Screening crystals that contain zinc by minimum direct gap

We searched 12 crystals that contain zinc for one with a minimum direct gap of 0.82 eV, within 0.07 eV, computing the minimum direct gap of each candidate in turn with LDA in SIESTA. The geometries used here come from earlier relaxations with PBE. The table gives the known mean atomic mass of every candidate.

```
candidate	structure	mean atomic mass (u)
ZnSe	wurtzite	72.2
ZnPbSeS	R3m	95.9
Sc2ZnSe4	I-42m	67.3
Zn5GeO6	P3m1	41.3
Zn3SiO5	P4/nmm	33.8
Zn4SeS3	Cm	54.6
ZnSi2SnO7	C2	32.0
MgZnO2	Amm2	30.4
MgZnCd2Te4	Cm	103.1
ZnSnO3	R3c	46.4
ZnCdSeS	R3m	72.2
MgZnGa4O8	F-43m	35.5
```

Since crystals that contain zinc with a higher mean atomic mass have mostly shown a smaller minimum direct gap in earlier results, the candidates are chosen with this in mind. We started with ZnPbSeS, which gives 1.47 eV. The result exceeds the target, so the next choice was MgZnCd2Te4, with its higher mean atomic mass of 103.1 u. It gives 0.87 eV. That is close enough to the target, 0.82 eV, and the search ends with this crystal after two runs.